The task is set for GaBO3 (R-3c). At which strain along [0001] under uniaxial stress does its volume per atom come to 8.569 Å³, within 0.009 Å³? Calculations with PET-MAD-S 1.6 in UPET are used to answer this. The runs are limited to -1.6, -0.8, 0, +0.8 and +1.6 %.

A first run at +0.8 % gives 8.635 Å³. The present value is too high. The side to search is set by a known relation: stretching a crystal usually gives it more volume. Accordingly -0.8 % is used. It yields 8.545 Å³. From a linear estimate, the target is expected near -0.37 %. So 0 % is used, as the closest setting. The result is 8.589 Å³. The target of 8.569 Å³ is bracketed by -0.8 % and 0 %. These settings are neighbours, so nothing lies between them. Neither result is within the tolerance. 0 % gives the closest value, 8.589 Å³. The estimate from a straight line between the two is about -0.36 %.